Calculations with rev-vdW-DF2 in VASP were used to find the biaxial strain in the (001) plane at which Ge4TeSe3 (Pm) has a density of 5.77 g/cm³, within 0.01 g/cm³. The accessible settings are restricted to -3, -2, -1 and 0 %.

At 0 %, the first calculation gave 5.50 g/cm³.

So far the result is too low. It is known that stretching a crystal usually lowers its density. The search therefore moves to -1 %. There the value is 5.59 g/cm³.

A linear estimate from the last two runs places the target near -3.0 %. We used the nearest available setting, -3 %, and obtained 5.77 g/cm³.

This run, at -3 %, gave 5.77 g/cm³ and met the target. In total, the search took three runs.